The aim of this search is to identify, among 16 crystals that contain lithium, one whose band gap equals 3.00 eV to within 0.30 eV. Each candidate was calculated individually with VASP at the HSE06 level.

The mean atomic mass of each candidate is already known and is listed below.

| candidate | structure | mean atomic mass (u) |
|---|---|---|
| Li2SiTe3 | Imm2 | 70.8 |
| LiInSi2O6 | C2/c | 27.4 |
| Li6PBrO5 | F-43m | 17.9 |
| LiVO3 | R-3 | 21.2 |
| LiAsSe2 | R3m | 60.0 |
| Li8GeSnO8 | Amm2 | 20.8 |
| Li6I3N | P-3m1 | 43.6 |
| Li4NF | R-3m | 10.1 |
| Li2Se | Pn-3m | 31.0 |
| Li2O | Pnma | 10.0 |
| Li3PO4 | I-42m | 14.5 |
| Li2SnN2 | P-3m1 | 32.1 |
| Li2AlPt | F-43m | 59.0 |
| LiMg2GaS4 | I-42m | 31.7 |
| Li2AlGaSe4 | I-4 | 53.3 |
| LiGaHg2Te4 | I-4 | 123.5 |

Previous results for crystals that contain lithium show a general tendency for the band gap to be smaller when the mean atomic mass is higher, and candidates were chosen with this in mind.

1. We began with Li2SiTe3, obtaining a band gap of 0.87 eV.
2. This is too low, so a crystal with a lower mean atomic mass was chosen next: Li6I3N, with a mean atomic mass of 43.6 u. It gives 3.01 eV.

This is the crystal sought, identified after two runs.